The question addressed here is at which biaxial strain in the (0001) plane the minimum direct gap of ZnCd3S4 (P3m1) reaches 1.130 eV, within 0.003 eV, and it is answered by LDA calculations in GPAW 26.7.0. Calculations are available only at -2.4, -1.2, 0, +1.2 and +2.4 %, so the answer can be given only in terms of these settings.

The search begins at 0 %, where the calculation yields 1.108 eV. With the value too low and only one point available, it is unclear which way the setting should move, so a further run is made at +1.2 %, where the result is 1.129 eV. The result is thus within the tolerance, which concludes the search after two runs.